Exercise: finding a target net spin moment per atom among films that contain chromium

We search 13 films that contain chromium for a net spin moment per atom of 0.629 μB, with a tolerance of 0.070 μB, calculating one candidate at a time with PBEsol in the unnamed plane-wave code.

Earlier calculations have already provided the mean nearest-neighbour distance for all the candidates, which are listed here.

```
candidate	crystal structure	film	mean nearest-neighbour distance (Å)
Zr4CrN5(010)	Immm	4.5 Å	2.156
ZrTi3CrN5(110)	I4mm	6.4 Å	2.038
V13Cr3Pt2(101)	–	11 Å, Cr at the surface	2.431
TaCrN2(010)	Cm	6.2 Å	1.932
MnCrNiPd(110)	–	8 Å, Cr at the surface	2.476
TiCrSb2(10-10)	P-3m1	10.5 Å	2.702
Cr2Ag3AuO4(10-10)	–	10 Å, Au at the surface	2.038
CrB(001)	Cmcm	21.7 Å	1.945
CrTe(11-20)	NiAs type	6.1 Å	2.677
Mn2CrMoAs4(010)	–	12 Å, Mo at the surface	2.367
Ti3Cr2N5(100)	C2/m	8.5 Å	1.929
TaCrO4(100)	Pmn2_1	9.1 Å	1.837
CrAg2O2(10-10)	P-3m1	7.6 Å	2.034
```

Among films that contain chromium, a larger mean nearest-neighbour distance has mostly gone with a larger net spin moment per atom in earlier results. This helps us decide which candidate to try. The search begins with CrB(001), for which the result is 0.079 μB. The result is below the target, so we move to a crystal with a larger mean nearest-neighbour distance. We choose Zr4CrN5(010) (2.156 Å), which gives 0.212 μB. This is too low, so the next candidate should have a larger mean nearest-neighbour distance: Mn2CrMoAs4(010), with 2.367 Å. It gives 0.663 μB. The target of 0.629 μB is met within the tolerance, so this is the crystal we wanted.